At which strain along [001] under uniaxial stress does the mean nearest-neighbour distance of Tl2BiSb (P4/mmm) come to 3.3700 Å, within 0.0020 Å? Calculations with PBEsol in Quantum ESPRESSO answer this. The data set covers -2, -1, 0, +1 and +2 % and no intermediate settings.

The first run, at -1 %, gives 3.3599 Å.

Too low so far. A single point cannot tell which way the value moves, so another run is made at +1 %, giving 3.3386 Å.

A linear estimate from the previous two runs gives about -1.9 %. Next comes -2 %, the nearest available setting, with 3.3706 Å.

That result is close enough to 3.3700 Å, and the search stops after three runs.